This entry searches for the strain along [0001] under uniaxial stress at which KZnAs (P6_3/mmc) has a volume per atom of 26.50 Å³, within 0.05 Å³. All runs use PET-OMAD-S in UPET. Runs are available only at 0, +1.2, +2.4 and +3.6 %.

Starting at 0 % gives 25.80 Å³. Current value: too low. It is known that stretching a crystal usually gives it more volume. That points to +2.4 %, which gives 26.35 Å³. By a straight line through the last two results, the target lies near +3.1 %. So the next run is at +3.6 %. It gives 26.61 Å³. Neither +2.4 % nor +3.6 % gives a result within the tolerance, though 26.50 Å³ lies between the two. The best available is +3.6 %, which gives 26.61 Å³. Interpolating linearly gives about +3.1 % for the target.